# Search for a target refractive index among crystals of space group C2/m

The aim is to find, among 11 crystals of space group C2/m, one with a refractive index of 1.94 to within 0.02. Candidates are calculated one after another using r2SCAN in the unnamed plane-wave code.

Earlier calculations give the band gap of each candidate, as listed below.

```
candidate	band gap (eV)
NbGaO4	4.0
MgSb2O6	2.1
Al2GaAg3O6	1.6
TiO2	3.2
CsTlO	1.8
MgAs2O6	3.3
Ba2LaNbO6	3.6
Si3GeO8	4.9
CrPb2O5	1.9
Ba2LaTaO6	4.1
Sr4TiSnO8	3.7
```

Previous results show a trend within crystals of space group C2/m: a larger band gap mostly goes with a lower refractive index. The search uses this to choose. The first candidate is MgAs2O6, with a calculated refractive index of 1.78. A smaller band gap is needed after this low result, and MgSb2O6, at 2.1 eV, is calculated next, giving 1.93. With this value inside the tolerance, the search is complete after two runs.